Searching crystals that contain bromine for a chosen band gap

Among 8 crystals that contain bromine, which has a band gap of 2.2 eV? We accept a deviation of 0.1 eV. The band gap comes from RPBE+D3 calculations in GPAW, one candidate at a time. PBE+D3(BJ) was used for the relaxation that preceded these calculations. The mean atomic mass is already known for each candidate.

| candidate | structure | mean atomic mass (u) |
|---|---|---|
| CuAuBr2 | P-4m2 | 105.08 |
| Mg2Br3Cl | Cm | 53.96 |
| ZnCdBr4 | C2/m | 82.90 |
| LiCuBr2 | P-4m2 | 57.57 |
| BiBrO | P4/nmm | 101.63 |
| SbBr3 | C2/m | 90.37 |
| CuAgBr2 | P-4m2 | 82.81 |
| CuHgBr2 | P-4m2 | 105.99 |

Earlier results on crystals that contain bromine show mean atomic mass and band gap moving in opposite directions in most cases. So a higher mean atomic mass points to a smaller band gap.

First comes ZnCdBr4, with a result of 3.1 eV. The result exceeds the target, so a higher mean atomic mass is needed. SbBr3 has 90.37 u and gives 2.2 eV. So this crystal is the one. The search took two runs.